# Screening crystals that contain antimony by minimum direct gap

The task: find one of 10 crystals that contain antimony whose minimum direct gap is 1.57 eV, within 0.10 eV. We calculate candidates one by one with HSE06 in VASP. The geometries are those relaxed with PBEsol, not with the method used for the values.

We already know the mean atomic mass for each candidate:

```
candidate    structure  mean atomic mass (u)
Al4Sb3P          P-43m                  63.0
AlIn2Sb3         I-4m2                 103.7
Li5SbO5           C2/m                  21.5
Al2GaSb2As        P3m1                  73.7
AlInSbAs           R3m                  84.6
Zn2SbAsO7         C2/m                  39.9
Ga2In2SbAs3         Pm                  89.5
SbO2              C2/c                  51.3
NaCaSb          P4/nmm                  61.6
LiSbTe2           R-3m                  96.0
```

The choice follows a trend from earlier results for crystals that contain antimony: a higher mean atomic mass mostly comes with a smaller minimum direct gap.

The search begins with SbO2, at a minimum direct gap of 3.46 eV. Too high. AlInSbAs has a higher mean atomic mass, 84.6 u. Its result is 0.77 eV. We draw a straight line through the last two points. It predicts the target near a mean atomic mass of 74.7 u. The closest remaining candidate is Al2GaSb2As (73.7 u). Its result is 0.35 eV. The result for Al2GaSb2As moves away from the target. This goes against the rule of thumb. So the mean atomic mass is not all that counts. The search goes on. We need a higher value, so we move to a lower mean atomic mass. NaCaSb has 61.6 u and gives 1.99 eV. A straight line through the two latest results points to a mean atomic mass near 64.7 u. The remaining candidate closest to this is Al4Sb3P (63.0 u). The calculation yields 1.58 eV. This crystal meets the target. No further calculation is needed.